At what biaxial strain in the (0001) plane does the minimum direct gap of ZnSnO3 (R3c) reach 0.92 eV, within 0.01 eV? We answer this with PBE+D3(BJ) calculations in SIESTA. The calculations can be done at 0, +1, +2 and +3 %. No other settings are available.

The first run, at 0 %, gives 1.04 eV. The first run sat at one end of the settings, and the value was too high. There is nowhere to go but the other way. So the next run uses +1 %, which gives 0.99 eV. From the last two runs, a linear estimate puts the target at about +2.4 %. We take +2 %, the closest available. It gives 0.92 eV. Good, that is within the tolerance. No more runs are needed.